# Finding the pressure that gives SrO (rock salt) a chosen change in volume per atom

Using PBE in SIESTA 5.4.2, I searched for the pressure at which SrO (rock salt) has a change in volume per atom of -7.09 %, with a tolerance of 0.30 %. In practice, runs were possible at the following settings and no others: 2, 4, 6 and 8 GPa.

The first run, at 2 GPa, gives -2.00 %. The first run used the setting at one end of the available range, and the value it gave was too high. This meant that only the settings on one side of it were left to try, so the next run used 6 GPa, which gave -5.52 %. The last two runs, joined by a straight line, point to about 7.8 GPa. At 8 GPa, the closest setting to that, the value is -7.01 %. As this falls within the tolerance, no further runs were needed.